A survey of crystals that contain fluorine in search of a wanted elastic constant C12

The question here is which of 12 crystals that contain fluorine has an elastic constant C12 of 40 GPa, within 5 GPa. The elastic constant C12 is calculated with SevenNet-0 in SevenNet, one candidate at a time.

The table below lists the volume per atom of each candidate, taken from earlier calculations.

| candidate | volume per atom (Å³) |
|---|---|
| Sc3C2F (P-3m1) | 13.08 |
| CuBiF4 (R-3m) | 14.75 |
| KCdF3 (cubic perovskite) | 17.92 |
| MgZnIn4N4F4 (F-43m) | 14.63 |
| Mg4OF6 (P4_2/nmc) | 10.73 |
| RbIF2 (R-3m) | 25.61 |
| Ba3Mg2HgB3O9F3 (R3) | 14.70 |
| ScAuF4 (R-3m) | 14.00 |
| KSbF6 (Fm-3m) | 23.72 |
| SrCaF4 (P4/mmm) | 15.40 |
| Ag2F (CdI2 type) | 15.60 |
| K5LiF6 (P-3m1) | 17.75 |

Earlier results for crystals that contain fluorine show that those with a larger volume per atom mostly have a lower elastic constant C12. This guides the choice of the next candidate. A first calculation for SrCaF4 yields an elastic constant C12 of 56 GPa. The result is too high. Following the rule of thumb, we pick K5LiF6, which has a larger volume per atom of 17.75 Å³, and obtain 42 GPa. The result agrees with 40 GPa within the tolerance, so this is the crystal that was sought.